We look for the pressure that gives WSnO5 (Pmm2) a volume per atom of 13.49 Å³, within 0.05 Å³. Each run is a PBEsol calculation in SIESTA. You can run the calculation at 0, 4, 8 and 12 GPa, but at no other setting.

At 0 GPa, the first run gives 14.18 Å³. With 8 GPa we get 13.50 Å³. We chose this setting because the last value was too high and pressure lowers the volume per atom. This is close enough to 13.49 Å³. We stop after two runs.